This search looks among 9 crystals of space group C2 for one with a longitudinal speed of sound of 2.24 km/s, within 0.10 km/s. Candidates are calculated one by one with PBEsol in the unnamed code. For each candidate, earlier calculations provide the volume per atom. These values are given in the table.

```
candidate      volume per atom (Å³)
Al2Ga2GeSb2Te                27.683
Ga3InB2P6                    17.462
GeSn3Se8                     29.566
Zn3SiGe2P6                   19.328
Li2Ga2SeS3                   20.480
LaYTa2O8                     12.800
Ge2CO6                       11.133
Si2CO6                       10.322
Sn2CO6                       11.942
```

Earlier results for crystals of space group C2 show a trend. Those with a larger volume per atom mostly have a lower longitudinal speed of sound. We use this to guide the choice.

The search begins with Al2Ga2GeSb2Te. Its longitudinal speed of sound is 4.37 km/s. This is too high, so the next candidate has a larger volume per atom: GeSn3Se8, with 29.566 Å³. It gives 2.22 km/s. This crystal meets the target. The search took two runs.